## In search of the right share of Bi replaced by Mg: the density of LiBi (P4/mmm)

The aim here is to find the share of Bi replaced by Mg at which LiBi (P4/mmm) attains a density of 1.18 g/cm³, to within 0.30 g/cm³. The answer comes from calculations with PBE, run in the unnamed code. Calculations are available only at the following settings: 0, 25, 50, 75 and 100 %.

The first run, at 25 %, gives 6.09 g/cm³.

Because the value is above the target and its trend is not yet known, the next run is placed at 75 %. It gives 3.14 g/cm³.

That moved in the right direction, though not sufficiently. Continuing to 100 % yields 1.28 g/cm³.

That is close enough to the target of 1.18 g/cm³, so the search stops after three runs.